Let me now determine at which pressure the lattice parameter b of Zr2Pb4Sb2O13 (Imm2) equals 7.456 Å to within 0.009 Å. I calculate it with PET-MAD-S 1.6, running UPET. Runs are possible at 0, 3, 6 and 9 GPa, and at no other settings.

The first run, at 0 GPa, gives 7.580 Å. The current result is too high. I use the fact that pressure usually shortens the lattice parameters, so 6 GPa is the natural next step. It gives 7.459 Å. That meets the target 7.456 Å within the tolerance, and I stop.